We searched among 13 crystals of space group R-3m for one with a longitudinal speed of sound of 4.242 km/s, within 0.200 km/s, calculating the longitudinal speed of sound of one candidate at a time with PET-OMAD-S in UPET.

The table below lists the volume per atom of each candidate, taken from earlier calculations.

<table>
<tr><th>candidate</th><th>volume per atom (Å³)</th></tr>
<tr><td>Y6ScGaN8</td><td>13.26</td></tr>
<tr><td>VMoN2</td><td>9.16</td></tr>
<tr><td>CsBiS2</td><td>29.57</td></tr>
<tr><td>K4ZnP2</td><td>33.16</td></tr>
<tr><td>Sb</td><td>29.77</td></tr>
<tr><td>BaHgO2</td><td>23.48</td></tr>
<tr><td>CuAg</td><td>14.17</td></tr>
<tr><td>KTlO2</td><td>15.58</td></tr>
<tr><td>Hf2TiB6</td><td>9.34</td></tr>
<tr><td>Ag2Sb</td><td>20.00</td></tr>
<tr><td>CdCN2</td><td>13.05</td></tr>
<tr><td>KYTe2</td><td>34.17</td></tr>
<tr><td>Zn3In2</td><td>19.95</td></tr>
</table>

Earlier data on crystals of space group R-3m showed a larger volume per atom mostly paired with a lower longitudinal speed of sound. The next candidate was chosen with this in mind.

The first candidate was KYTe2, whose longitudinal speed of sound came out as 3.370 km/s. Since the value was below the target, the search moved to a smaller volume per atom with CsBiS2, at 29.57 Å³, which gave 3.479 km/s. The last value fell short of the target, so BaHgO2, with its smaller volume per atom of 23.48 Å³, was calculated next, giving 3.200 km/s. Against expectation, BaHgO2 took the result further from the target. This showed that more than volume per atom was involved, and the search continued. Since the value was below the target, the search moved to a smaller volume per atom with Zn3In2, at 19.95 Å³, which gave 3.119 km/s. The rule of thumb failed for Zn3In2, whose result moved away from the target. Since volume per atom evidently did not settle the matter alone, we carried on. Since the value was below the target, the search moved to a smaller volume per atom with Y6ScGaN8, at 13.26 Å³, which gave 6.983 km/s. Being too high, the result led to the choice of KTlO2, a crystal with a larger volume per atom of 15.58 Å³, which yielded 4.079 km/s. This crystal fell within the tolerance, so the search was complete after six runs.